### Biaxial strain in the (0001) plane as a handle on the mean nearest-neighbour distance of Zr2CN (R-3m)

At which biaxial strain in the (0001) plane does the mean nearest-neighbour distance of Zr2CN (R-3m) reach 2.2960 Å, to within 0.0010 Å? We answer this with PBEsol calculations in GPAW. Only the settings -1, -0.5, 0, +0.5 and +1 % are available for runs.

The search begins with a run at 0 %, which gives 2.3013 Å.

Our value is too high. It is known that stretching a crystal usually moves its atoms apart. Following that, we try -0.5 % and obtain 2.2958 Å. This is within the tolerance, so the search ends here.